Which of 10 crystals that contain potassium has a band gap of 8.00 eV, within 0.30 eV? We calculate the band gap of one candidate at a time with HSE06@PBE in GPAW. All calculations start from crystal structures that PBEsol has already relaxed.

Below, each candidate appears with its known mean atomic mass.

```
candidate          mean atomic mass (u)
KLiNb2Se4 (P-3m1)                    68
CsKIBr (P4mm)                        95
KY2AgO4 (C2/m)                       49
KNbO3 (Pm)                           36
K3Ba2NaSn2O8 (P1)                    49
K2InAgCl6 (Fm-3m)                    51
KAg2SbTe4 (I-42m)                   111
KSbF6 (Fm-3m)                        34
KTlCl2 (P-3m1)                       79
KAsF6 (R-3)                          29
```

In earlier results for crystals that contain potassium, candidates whose mean atomic mass is higher mostly have a band gap that is smaller. This guides which one the search tries.

For KTlCl2, the first candidate, the calculation returns 4.58 eV. To raise the value, we try KNbO3, with a mean atomic mass of 36 u, which is lower. It returns 3.80 eV. Against expectation, KNbO3 takes the result further from the target. The mean atomic mass clearly does not settle everything, and the search goes on. Since the value lies below the target, we choose KAsF6 for its lower mean atomic mass, 29 u. Its result is 7.71 eV. With that, the search finds its crystal and ends.